Which of the crystals of two elements has the elastic constant C12 I want?

The aim is a crystal with an elastic constant C12 of 226.68 GPa, within 8.00 GPa, chosen from 10 crystals of two elements. Candidates are calculated one by one with PET-OMat-S in UPET 0.3.1. For each candidate the mean nearest-neighbour distance is already available from earlier calculations. I list them here.

```
candidate	mean nearest-neighbour distance (Å)
Pd2Pt7 (P-31m)	2.7901
Ru3O4 (Fd-3m)	2.0396
CaLi2 (P6_3/mmc)	3.2517
ZnO (wurtzite)	2.0033
La3Al (Cu3Au type)	3.5199
Al7Cd (P4/mmm)	2.8471
AgSn3 (I4/mmm)	3.2672
CsBi2 (cubic Laves)	3.6770
Ta2Ir (I4/mcm)	2.6966
CuSn (NiAs type)	2.6460
```

Earlier results for crystals of two elements show that those with a larger mean nearest-neighbour distance mostly have a lower elastic constant C12. I use this to guide my choice.

The first candidate is CsBi2. It gives 20.10 GPa.

Since the value lies below the target, I choose a crystal with a smaller mean nearest-neighbour distance. This is Ru3O4 (2.0396 Å), which gives 233.07 GPa.

The result lies within the tolerance of the target, which makes this the crystal I wanted.